The task is to find which of 12 silver-doped crystals has a change in volume per atom of 1.5 %, within 0.3 %. For this, the change in volume per atom of one candidate after another is calculated with PBE, using VASP. The table below gives the distance to the site's neighbours for each candidate, as obtained in earlier calculations.

| candidate | crystal structure | defect | mean distance to neighbours (Å) |
|---|---|---|---|
| SiGeO4 | Cmmm | Ag-doped, cell of 24 atoms | 2.0364 |
| ZnGeO3 | R-3 | Ag-doped, cell of 40 atoms | 2.1818 |
| HfPtSi | Pnma | Ag-doped, cell of 24 atoms | 2.5572 |
| MgZnO2 | P-4m2 | Ag-doped, cell of 32 atoms | 2.2217 |
| Cd2SeSO8 | Pm | Ag-doped, cell of 24 atoms | 2.4011 |
| TiAl4Cu | I-4m2 | Ag-doped, cell of 24 atoms | 2.8273 |
| Cu | fcc | Ag-doped, cell of 27 atoms | 2.6271 |
| CoNi3Si8 | Cmmm | Ag-doped, cell of 24 atoms | 2.5236 |
| HfGeO4 | Cmmm | Ag-doped, cell of 24 atoms | 2.1307 |
| SrCu2Sb2 | Cmme | Ag-doped, cell of 30 atoms | 2.8434 |
| Mg7Ti | P-6m2 | Ag-doped, cell of 24 atoms | 3.0883 |
| KBi2 | cubic Laves | Ag-doped, cell of 24 atoms | 3.2225 |

For silver-doped crystals, the distance to the site's neighbours and the change in volume per atom have mostly moved in opposite directions in earlier results: a larger distance to the site's neighbours went with a smaller change in volume per atom. The next candidate is chosen on this basis. The search is started with Ag-doped Cd2SeSO8. Its change in volume per atom comes out as -0.3 %. This result is too low, so a crystal with a smaller distance to the site's neighbours is chosen next: Ag-doped HfGeO4, whose distance to the site's neighbours is 2.1307 Å. It gives 2.7 %. By a linear estimate through the last two points, a distance to the site's neighbours of about 2.2389 Å would be needed. Of the candidates not yet calculated, Ag-doped MgZnO2 comes nearest, at 2.2217 Å, and its result is 1.7 %. The crystal that was sought has thus been found.